**Which of the sheets that contain gallium reaches the wanted ionisation energy**

The aim is to find, among 8 sheets that contain gallium, one with an ionisation energy of 5.898 eV, within 0.030 eV. Candidates are calculated one after another with PBE+D3(BJ) in SIESTA.

The band gap of each candidate is known from earlier calculations:

```
candidate          form  band gap (eV)
GaIn2Se3       2 layers          1.202
GaSe           4 layers          1.182
Ga2SeS     single layer          2.287
Ga4Te2SeS  single layer          1.529
GaInSeS    single layer          1.488
GaTe           2 layers          1.350
GaS        single layer          2.503
GaSBr          2 layers          1.446
```

Previous results for sheets that contain gallium suggest a link: a larger band gap mostly comes with a higher ionisation energy. The choice of candidates follows this.

1. The first calculation, for GaSe, gives 5.046 eV.
2. Since the value is too low, Ga2SeS is chosen next for its larger band gap, 2.287 eV. It gives 5.872 eV.

This crystal is the one that was looked for, and the search ends after two runs.